This search targets an in-plane stress of 0.71 GPa (within 0.10 GPa) for Li6BiP (P-6m2), varying the biaxial strain in the (0001) plane. All runs use PBEsol in SIESTA. Runs can be performed at -1.5, -0.75, +0.75 and +1.5 %, but not at any intermediate setting.

The first calculation, at −0.75 %, yields −0.78 GPa. The value we have is too low, and more stretching needs more tensile stress. This places the next run at +1.5 %, which returns 1.36 GPa. Drawing a straight line through the latest two points puts the target near +0.82 %. At +0.75 %, the closest setting, the result is 0.70 GPa. This is within the tolerance, so the search ends here after three runs.